This section asks one question. What thickness of a film with (001) faces gives LiAlO2 (P4_12_12) a band gap of 3.77 eV, within 0.02 eV? Runs with PBEsol+D3 in SIESTA 5.4.2 settle it. The crystal structures had been relaxed with PBEsol before these calculations. Only the settings 4.7, 7.8, 11 and 14.1 Å are available for runs.

We start at 14.1 Å. The result is 3.89 eV. The search started from an extreme setting. That run gave a value that was too high. All remaining settings therefore lie on one side. The next choice was 7.8 Å, which gave 3.78 eV. This matches the target within the tolerance, so the search ends after two runs.